Which of the crystals that contain aluminium has the wanted formation energy

Which of 11 crystals that contain aluminium has a formation energy of -0.6713 eV/atom, within 0.1000 eV/atom? I calculated the formation energy for one candidate at a time, using PBE in the unnamed code.

Earlier calculations already give the volume per atom of every candidate. They are listed below.

```
candidate      structure  volume per atom (Å³)
Al2BN3                Cm                   9.0
Al2Tl2CoAu          R-3m                  21.7
Al2PN                R3m                  15.3
Al3CoRu2            Pmmm                  13.0
TaAlWC               R3m                  14.2
Al4In3Sb4As3         R3m                  29.8
Li2TiAl          Heusler                  14.9
YScAlN3             Imm2                  11.8
La2AlRuO6           I4/m                  11.9
YSc2AlSi4O14          C2                  11.7
Al3In3SbAs2P3       P31m                  25.8
```

In earlier results for crystals that contain aluminium, the formation energy was mostly higher where the volume per atom was larger. I took this as the guide for the search.

The first candidate is Al3In3SbAs2P3, with a formation energy of -0.2811 eV/atom. The result is above the target, so I took Al2Tl2CoAu, with a smaller volume per atom of 21.7 Å³. It gives -0.0255 eV/atom. Against the rule of thumb, Al2Tl2CoAu moved the value away from the target. The volume per atom evidently does not decide alone. I continued from there. Since the value is too high, the next choice is Al2PN, whose volume per atom is smaller at 15.3 Å³. The result is -0.6530 eV/atom. This crystal is the one being sought, so the search ends after three runs.